The question is which of 11 crystals of four elements has an effective hole mass of 0.17 mₑ, within 0.02 mₑ. The effective hole mass is calculated for one candidate at a time with PBEsol+U in VASP 6.6.1. Prior to these calculations, the structures had been relaxed with r2SCAN. Earlier calculations provide the minimum direct gap for every candidate. These values are given in the following table.

```
candidate           minimum direct gap (eV)
Zn2BeSe2S (P3m1)                        2.1
MgZnSeS (P3m1)                          2.1
Zn2Cd4Se3S3 (P3m1)                      0.7
CaMnSbF (P4/nmm)                        0.9
Cu2GeTeS2 (Imm2)                        0.7
Mg2Cd4Se3S3 (P3m1)                      1.0
Li2ZnSnS4 (Pc)                          2.3
ZnIn4P4S (R3m)                          0.5
Li2MgSnS4 (Pc)                          2.5
Si2GePbO8 (P3m1)                        0.9
HfTiPb2O6 (Amm2)                        2.8
```

For crystals of four elements, the effective hole mass is mostly larger where the minimum direct gap is larger, according to earlier results. This relation informs the selection. Beginning with Zn2Cd4Se3S3, the calculation yields an effective hole mass of 0.29 mₑ. To bring the result down, a candidate with a smaller minimum direct gap is needed. The next calculation is for ZnIn4P4S, with a minimum direct gap of 0.5 eV, and gives 0.16 mₑ. This satisfies the tolerance, so the crystal is the one sought. The search required two runs in total.